The aim is to find the biaxial strain in the (10-10) plane at which AlInO3 (P6_3/mmc) has a maximum zone-centre phonon frequency without LO shift of 759.47 cm⁻¹, within 3.00 cm⁻¹. Each run is a PBE calculation in the unnamed code. Runs can only be done at -1, 0, +1 and +2 %.

Starting at 0 %, the calculation gives 736.38 cm⁻¹. The value lies below the target. Since the direction is not yet known, a second run follows at +2 %. It gives 693.04 cm⁻¹.

A linear estimate from the last two runs points to about −1.1 %. The closest setting on offer is −1 %. It gives 758.66 cm⁻¹. This result is close enough to the target, so no further run is needed.